Biaxial strain in its plane as a control on the maximum zone-centre phonon frequency without LO shift of W2Se3S (single layer)

The task: find the biaxial strain in its plane at which W2Se3S (single layer) has a maximum zone-centre phonon frequency without LO shift of 397.4 cm⁻¹, within 1.0 cm⁻¹. We calculate with GFN1-xTB in tblite. Runs are available at -2, -1, 0, +1 and +2 % and at no other setting, so the answer must be one of these.

We begin at 0 %, which gives 403.2 cm⁻¹. Too high. With only one run we lack a direction, so we calculate at -2 % and find 414.1 cm⁻¹.

The last two runs, joined by a straight line, put the target at about +1.1 %. We take +1 % as the nearest setting and find 397.5 cm⁻¹. This is within the tolerance, so the search stops here.

For reference, the table sets out all the runs so far, from first to last.

```
strain (%)  max. phonon at Γ, no LO shift (cm⁻¹)
0                                          403.2
-2                                         414.1
1                                          397.5
```